A search among crystals that contain platinum for a crystal with a given volume per atom

Which of 11 crystals that contain platinum has a volume per atom of 23.11 Å³, within 0.40 Å³? We answer this by calculating one candidate at a time with PET-OMat-S in UPET 0.3.1.

Before the search, the mean atomic mass of each candidate is available. The values are these:

```
candidate    structure  mean atomic mass (u)
Pd2PtBi3          R-3c                172.48
YCdPt             I4mm                132.13
FeNi3PtRu3       P-4m2                 91.28
Fe2Co2Ni3Pt       I4mm                 75.09
PtRu7           P4/mmm                112.82
MnFe2NiPt2      P4/mmm                102.58
PdPt2             Immm                165.53
LiTiFePt         F-43m                 76.43
MnFeNi9Pt         P3m1                 69.51
GaPt2Bi           Pmmn                167.22
MnNiPdPt          Pmmm                103.78
```

For crystals that contain platinum, earlier results indicate that the volume per atom is mostly larger when the mean atomic mass is higher. The next candidate is chosen with this in mind.

We start with MnFeNi9Pt and obtain a volume per atom of 11.51 Å³. Since we are below the target, we move to a higher mean atomic mass. Pd2PtBi3, at 172.48 u, gives 23.38 Å³. This crystal is therefore the one we were looking for, and the search ends after two runs.